This section looks for the biaxial strain in the (110) plane at which the in-plane stress of Ba2SrCaTi4O12 (I4/mmm) comes to -3.73 GPa (to within 0.80 GPa). The calculations use LDA in the unnamed plane-wave code. Calculations can be run only at the following settings: -2, -1, +1 and +2 %.

A first calculation at -2 % yields -8.69 GPa.

As things stand the result is too low. We know that more stretching needs more tensile stress, and this points towards -1 %. That setting gives -4.07 GPa. That is close enough to the target to count, and the search ends here.